### Finding the strain along [010] under uniaxial stress that gives Ni3Pt (Pmmm) the wanted volume per atom

Question: at which strain along [010] under uniaxial stress does Ni3Pt (Pmmm) reach a volume per atom of 11.77 Å³, to within 0.01 Å³? The answer comes from WC calculations run in SIESTA. Runs exist for 0, +0.8, +1.6 and +2.4 % and for no other settings.

A first calculation at +1.6 % comes out at 11.82 Å³. The value so far is too high. Since stretching a crystal usually gives it more volume, the next setting to try is 0 %, which gives 11.76 Å³. That counts as a match for the target, and the search ends here after two runs.